The target is a mean nearest-neighbour distance of 1.9617 Å for In2Ge2O7 (Fd-3m), with an accepted deviation of 0.0006 Å. The required biaxial strain in the (110) plane is found from a series of MACE-MPA-0 calculations in MACE. Runs are possible at the following settings only: -1, -0.5, 0, +0.5 and +1 %.

The first run is made at 0 % and gives 1.9730 Å. Because stretching a crystal usually moves its atoms apart and the current value is too high, -1 % is chosen for the next run. It yields 1.9614 Å. This result is accepted as within the tolerance, and the search is concluded. If the results are interpolated, a value of exactly 1.9617 Å corresponds to a setting of about -0.974 %.